This search looks for the share of N replaced by P that gives TaNO (P2_1/c) a lattice parameter a of 4.969 Å, allowing 0.004 Å. All runs are done in UPET 0.3.1 with PET-OMAD-S. For this search, runs are limited to 0, 4.17, 6.25 and 12.5 %.

The first run, at 6.25 %, gives 4.995 Å. Since the value is too high and its dependence on the setting is not yet known, a second run is made at 0 %. It gives 4.960 Å. With the target bracketed by 0 % and 6.25 %, the setting 4.17 % is tried next and gives 4.982 Å. Final state of the search: no setting within the tolerance. The results for the neighbouring settings 0 % and 4.17 % enclose 4.969 Å. Of the two, 0 % comes closest, at 4.960 Å. The straight-line estimate for reaching the target is about 1.7 %.